Setting the strain normal to the plane of Ba2TiTaO6 (P4/mmm) through the biaxial strain in the (100) plane

Target: a strain normal to the plane of -0.6 % for Ba2TiTaO6 (P4/mmm), within 0.1 %. The setting varied is biaxial strain in the (100) plane, and each run is carried out with PBE in VASP. Runs are possible at -2, -1, +1 and +2 % and at no other setting.

The first run, at -1 %, gives 0.6 %. Because a crystal that is stretched in a plane usually gets thinner across it and the current value is too high, the workflow selects +2 % as the next setting. It returns -1.1 %. A linear estimate from the last two results puts the target at roughly +1.1 %, so the next run is at +1 %. It gives -0.6 %. As this falls within the tolerance, the search is complete after three runs.

For reference, the runs are tabulated below in the sequence in which they were made.

```json
[
  {"strain (%)": -1, "normal strain (%)": 0.6},
  {"strain (%)": 2, "normal strain (%)": -1.1},
  {"strain (%)": 1, "normal strain (%)": -0.6}
]
```